Finding the thickness of a film with (11-20) faces that gives CaCu2S2 (P-3m1) a target mean nearest-neighbour distance

We look for the thickness of a film with (11-20) faces that brings the mean nearest-neighbour distance of CaCu2S2 (P-3m1) to 2.44 Å, allowing a deviation of 0.01 Å. Each run uses HSE06 in the unnamed plane-wave code. Runs are possible at 3.8, 7.7, 11.5 and 15.4 Å and at no other setting.

The search begins with a run at 11.5 Å, which gives 2.42 Å.

This is too low, and a single run does not show which way to go, so a second run is made at 15.4 Å. It gives 2.44 Å. That result is close enough to 2.44 Å, and the search stops after two runs.